Which of 10 crystals that contain lead has a maximum zone-centre phonon frequency without LO shift of 245 cm⁻¹, within 30 cm⁻¹? The maximum zone-centre phonon frequency without LO shift is calculated with MACE-MPA-0 in MACE, one candidate at a time. Earlier calculations provide the volume per atom of all candidates. They are listed here.

| candidate | volume per atom (Å³) |
|---|---|
| SrSi2PbO6 (P4/mmm) | 10.3 |
| MgSnPb (Fmmm) | 26.9 |
| Mg2CdPb (Pmm2) | 24.3 |
| WPbO5 (Amm2) | 15.7 |
| BaSn2PbO6 (I-42m) | 14.3 |
| Pb5TeSeS3 (R3m) | 29.4 |
| Sr2ZrPbO6 (P4/m) | 14.9 |
| Li2MgPbAsPO8 (P3) | 11.8 |
| Zn2Pb2Te3Se (Pmmm) | 29.0 |
| Si2SnPbO8 (Pm) | 10.7 |

Earlier results for crystals that contain lead show that those with a larger volume per atom mostly have a lower maximum zone-centre phonon frequency without LO shift. This trend guided the choice of candidates.

For Sr2ZrPbO6, the first candidate, the maximum zone-centre phonon frequency without LO shift comes out as 659 cm⁻¹. The target lies below this value, so MgSnPb, at a larger volume per atom of 26.9 Å³, is calculated next: 242 cm⁻¹. The crystal matches the target of 245 cm⁻¹. The search ends after two runs.